A target elastic constant C11 among crystals that contain nitrogen

The search covers 11 crystals that contain nitrogen. For each candidate, SIESTA calculates the elastic constant C11 with BLYP. The target is 149.9 GPa, with a tolerance of 20.0 GPa.

Each candidate has a volume per atom from earlier calculations. These values are collected in the following table.

```
candidate  structure  volume per atom (Å³)
MgTiN2          P3m1                 11.50
MgZrN2          P3m1                 13.38
AlN         wurtzite                 10.95
ScCu2IN2       I-4m2                 15.58
AlB2PN2         P3m1                 10.12
Mg3ZnN         Pm-3m                 16.14
ZrN        rock salt                 12.62
ScN        rock salt                 11.87
TiN        rock salt                  9.98
Si3N4         P6_3/m                 10.96
NbN        rock salt                 11.31
```

Among crystals that contain nitrogen, a larger volume per atom mostly goes with a lower elastic constant C11. The search uses this to choose the next candidate.

The first candidate is ScN. Its elastic constant C11 comes out as 350.8 GPa. This result is too high. The next candidate therefore has a larger volume per atom. It is ScCu2IN2, with a volume per atom of 15.58 Å³. Its result is 148.4 GPa. This crystal is the one that was looked for. The search ends here.